The density of TiWO5 (Pmn2_1) is to be brought to 5.338 g/cm³, within 0.010 g/cm³, by choosing the biaxial strain in the (100) plane. Each run is a PBE calculation in VASP 6.6.1. We may carry out runs at -1.5, -0.75, 0, +0.75 and +1.5 % and at no intermediate or additional settings.

The first run, at 0 %, gives 5.458 g/cm³.

The value so far is too high. Since stretching a crystal usually lowers its density, the next setting to try is +0.75 %, which gives 5.400 g/cm³.

A straight line through the two latest results meets the target near +1.55 %, so the next run is at +1.5 %: 5.342 g/cm³.

That lies within the tolerance, and the search is complete after three runs.